At which share of Ge replaced by Sn does the lattice parameter c of Si3Ge (R3m) reach 6.9172 Å, within 0.0200 Å? This is determined by calculations with PBEsol in the unnamed plane-wave code. No settings other than 0, 33.3, 66.7 and 100 % were considered in the calculations.

At 33.3 %, the first run yields 6.8056 Å. The value is too low. Since one run does not show which way to go, a second run is made at 66.7 %. It gives 6.9056 Å. The target 6.9172 Å is thereby reached within the tolerance, and no further runs were made.